# Screening crystals of space group P4/mmm that contain carbon for a chosen density of states near the Fermi level

Among 12 crystals of space group P4/mmm that contain carbon, one with a density of states near the Fermi level of 0.108 states/eV per atom, within 0.020 states/eV per atom, is sought. Candidates are calculated one at a time with r2SCAN in VASP 6.6.1.

Earlier calculations give the mean nearest-neighbour distance of each candidate:

```
candidate  mean nearest-neighbour distance (Å)
TaVC2                                     2.17
Hf2CN                                     2.28
ZrSiCN                                    2.17
HfTaC2                                    2.26
VMoC2                                     2.13
MgNbC2                                    2.22
NbMoCN                                    2.18
Ti2CN                                     2.14
NbWC2                                     2.21
HfWC2                                     2.23
ZrHfC2                                    2.34
TiMoCN                                    2.14
```

In earlier results for crystals of space group P4/mmm that contain carbon, mean nearest-neighbour distance and density of states near the Fermi level mostly move in opposite directions, a larger mean nearest-neighbour distance coming with lower values of density of states near the Fermi level. The next candidate is chosen accordingly.

For NbWC2, the first candidate, the density of states near the Fermi level is 0.400 states/eV per atom. This is more than the target, which points toward a larger mean nearest-neighbour distance. ZrHfC2, with 2.34 Å, gives 0.118 states/eV per atom. Being close enough to 0.108 states/eV per atom, this crystal ends the search.